## Finding a crystal with a chosen minimum direct gap among crystals that contain barium

Here we ask which of 12 crystals that contain barium comes within 0.10 eV of a minimum direct gap of 3.77 eV. Calculations with revPBE in GPAW are run for one candidate after another. All calculations start from crystal structures relaxed with r2SCAN.

The mean atomic mass of the candidates is already available and is listed here.

| candidate | structure | mean atomic mass (u) |
|---|---|---|
| Ba3HfSn2O9 | Cmmm | 64.8 |
| Ba2ScNbO6 | P4/mmm | 50.9 |
| BaTiF6 | P2/m | 37.4 |
| BaHf2PbO6 | Pmm2 | 79.8 |
| Ba2YTaO6 | Fm-3m | 64.1 |
| BaCaHf2O6 | Pmm2 | 63.0 |
| BaSrTi2O6 | Fm-3m | 41.7 |
| BaHf2SnO6 | Pmm2 | 70.9 |
| Ba3HfTi2O9 | Amm2 | 55.3 |
| BaSiF6 | P2/m | 34.9 |
| BaSrHf2O6 | Fm-3m | 67.8 |
| Ba3Zr2HfO9 | Cmmm | 61.1 |

When choosing among crystals that contain barium, it helps that a higher mean atomic mass has mostly gone with a larger minimum direct gap in earlier results for such crystals. We let this guide the search.

Starting with Ba3HfTi2O9, we find a minimum direct gap of 2.34 eV. The value lies below the target, so we turn to BaHf2SnO6, whose mean atomic mass of 70.9 u is higher. It comes out at 3.29 eV. A straight line through the last two results puts the target at a mean atomic mass of about 78.8 u. Of the candidates left, BaHf2PbO6 comes nearest (79.8 u), and it gives 3.80 eV. This is the crystal that meets the target, found after three runs.